Finding the pressure at which ZnCu2GeTe4 (I-4) reaches a chosen change in volume per atom

Calculations with PET-OMAD-S in UPET are used to find out which pressure brings the change in volume per atom of ZnCu2GeTe4 (I-4) to -3.77 %, to within 0.40 %. Only a fixed set of settings is available for the runs, namely 1.5, 3, 4.5 and 6 GPa.

The first run, at 1.5 GPa, gives -2.58 %. Since the first result was too high and it came from the setting at the very end of the range, the search had to move in the only direction left. This led to 4.5 GPa, which gave -6.77 %. A straight line through the last two runs reaches the target at about 2.4 GPa. The nearest setting available is 3 GPa, which gives -4.81 %. The target of -3.77 % lies between the results for 1.5 GPa and 3 GPa, which are neighbouring settings, but neither result is within the tolerance. The closest is 3 GPa, with -4.81 %. A straight line between the two results reaches the target at about 2.3 GPa.